At which strain along [11-20] under uniaxial stress does the volume per atom of YB2 (P6/mmm) reach 12.062 Å³, within 0.010 Å³? Calculations with r2SCAN in the unnamed plane-wave code are used to find it. No settings other than -1, 0, +1 and +2 % can be run.

Starting at 0 % gives 12.145 Å³. Value too high. The correction follows from the fact that stretching a crystal usually gives it more volume, so −1 % is run next and gives 12.059 Å³. This matches the target within tolerance. Two runs in total. For exactly 12.062 Å³, interpolation between the runs gives about −0.97 %.